Finding the thickness of a film with (110) faces at which CoSi (CsCl type) reaches a target surface energy

Which thickness of a film with (110) faces gives CoSi (CsCl type) a surface energy of 0.953 J/m², allowing 0.004 J/m²? The answer comes from calculations with PBE, run in VASP 6.6.1. Runs can only be done at 5.9, 7.9, 9.8 and 11.8 Å. Nothing in between is available.

A first run at 11.8 Å gives a value of 0.871 J/m². Run 1 was at an end of the available range. The value was too low. The search continues on the one remaining side. Setting 7.9 Å gives 0.906 J/m². The value moved toward the target without reaching it. Going further, to 5.9 Å, gives 0.952 J/m². This lies within the tolerance, and the search ends.